**Finding the right pressure for a chosen lattice parameter a in TiTaVGe3 (Imm2)**

We look for the pressure that gives TiTaVGe3 (Imm2) a lattice parameter a of 3.60 Å, within 0.01 Å. Each run is an r2SCAN calculation in VASP 6.6.1. Runs were possible at a fixed set of settings only. These were 0, 5, 10 and 15 GPa.

At 0 GPa, the calculation gives 3.64 Å. It is known that pressure usually shortens the lattice parameters. With the value too high, the search turns to 10 GPa. The result there is 3.57 Å. A linear estimate puts the target at roughly 5.7 GPa. We try 5 GPa, the nearest setting, and get 3.60 Å. The value is within the tolerance. No further runs are needed.